Finding the biaxial strain in the (100) plane that gives Bi4Te3S3 (Cm) a chosen minimum direct gap

Using LDA in SIESTA 5.4.2, I searched for the biaxial strain in the (100) plane at which Bi4Te3S3 (Cm) has a minimum direct gap of 0.456 eV, with a tolerance of 0.006 eV. Before these calculations, the structures were relaxed using a different method, PBE+D3(BJ). Only a fixed set of settings was available for the calculations, namely 0, +0.8, +1.6 and +2.4 %, so the answer has to be one of these.

The search began with a run at +2.4 %, giving 0.340 eV. The first run used the setting at one end of the available range, and the value it gave was too low. This meant that only the settings on one side of it were left to try, so the next run used +1.6 %, which gave 0.375 eV. A linear estimate from the last two runs puts the target at roughly -0.25 %, so the next run was at 0 %, the closest setting available. It gives 0.452 eV. The result is within the tolerance of the target, so the search finished after three runs.